## SnS (rock salt): locating the pressure that yields a chosen lattice parameter a

This entry records a search for the pressure at which SnS (rock salt) has a lattice parameter a of 5.7966 Å, to within 0.0080 Å. All runs use MACE-MPA-0 in MACE. It should be recorded that runs were possible at 0, 1.5, 3 and 4.5 GPa and at no other settings.

Starting at 3 GPa, the calculation yielded 5.7693 Å.

Given that pressure usually shortens the lattice parameters, a value that is too low indicates on which side the next setting should lie. Accordingly, 1.5 GPa was chosen and gave 5.8116 Å.

The target of 5.7966 Å is bracketed by the results for 1.5 GPa and 3 GPa, which are neighbours among the available settings. Both miss the tolerance, so no setting is accepted. The result for 1.5 GPa is the closest, at 5.8116 Å. By linear interpolation the target would be reached at about 2.0 GPa.